Goal: among 11 films with (110) faces, find one with an electron affinity of 4.22 eV (tolerance 0.02 eV). Each candidate is calculated separately in PySCF at the LDA level. Relaxation of the structures was done separately, with PBE, before the runs listed here.

Each candidate already has a calculated band gap. These are:

| candidate | crystal structure | film | band gap (eV) |
|---|---|---|---|
| BAs(110) | zinc blende | 10.2 Å | 0.481 |
| AlP(110) | zinc blende | 7.8 Å | 1.424 |
| InAs(110) | zinc blende | 10.9 Å | 0.482 |
| Ga5As3P2(110) | – | 10 Å, P at the surface | 0.806 |
| AlInSbAs(110) | P222_1 | 13.1 Å | 0.792 |
| GaAs(110) | – | 10 Å, As at the surface | 0.779 |
| InP(110) | zinc blende | 10.5 Å | 0.900 |
| BSb(110) | – | 8 Å, Sb at the surface | 0.333 |
| CaSe(110) | rock salt | 4.2 Å | 2.439 |
| AlSb(110) | zinc blende | 17.6 Å | 0.704 |
| BP(110) | zinc blende | 6.4 Å | 0.568 |

Earlier results for films with (110) faces show that those with a larger band gap mostly have a smaller electron affinity. This guides the choice. Run 1 is AlSb(110). Result: 4.30 eV. Since the value is too high, a crystal with a larger band gap is chosen next. This is GaAs(110), with 0.779 eV, and it gives 4.23 eV. This crystal fits the target, and the search ends after two runs.